**Screening of crystals of three elements by minimum direct gap**

Which of 13 crystals of three elements has a minimum direct gap of 2.213 eV, within 0.100 eV? The minimum direct gap is calculated for one candidate at a time, with HSE06 in VASP. The input structures had been relaxed with r2SCAN first. Known mean atomic mass of each candidate:

```json
[
  {"candidate": "GaInSe2 (R3m)", "mean atomic mass (u)": 85.6},
  {"candidate": "MgSb2O6 (P4_2/mnm)", "mean atomic mass (u)": 40.4},
  {"candidate": "BeCd2Se3 (Cc)", "mean atomic mass (u)": 78.5},
  {"candidate": "Al3Ga2Sb5 (I-4m2)", "mean atomic mass (u)": 82.9},
  {"candidate": "Mg2TeSe (R-3m)", "mean atomic mass (u)": 63.8},
  {"candidate": "V2ZnO6 (C2/m)", "mean atomic mass (u)": 29.3},
  {"candidate": "AuSnAs (C2)", "mean atomic mass (u)": 130.2},
  {"candidate": "KNbO3 (R-3)", "mean atomic mass (u)": 36.0},
  {"candidate": "NiSnO3 (R3c)", "mean atomic mass (u)": 45.1},
  {"candidate": "HfSn3O8 (Cmmm)", "mean atomic mass (u)": 55.2},
  {"candidate": "W3MoO12 (Cm)", "mean atomic mass (u)": 52.5},
  {"candidate": "YWN3 (C2/c)", "mean atomic mass (u)": 63.0},
  {"candidate": "Mg2ZnN2 (P-3m1)", "mean atomic mass (u)": 28.4}
]
```

Among crystals of three elements, a higher mean atomic mass mostly goes with a smaller minimum direct gap. This is known from earlier results. The search uses it to pick candidates.

AuSnAs is calculated first. It gives 0.922 eV.

The value is too low, so the search moves to a lower mean atomic mass. GaInSe2 has 85.6 u, and its result is 0.999 eV.

That is too low. Next comes a crystal with a lower mean atomic mass: YWN3, at 63.0 u. It gives 3.554 eV.

Linear estimate: mean atomic mass about 74.9 u. Closest left: BeCd2Se3, at 78.5 u. Value: 2.265 eV.

This is the crystal that was looked for. The search ends here.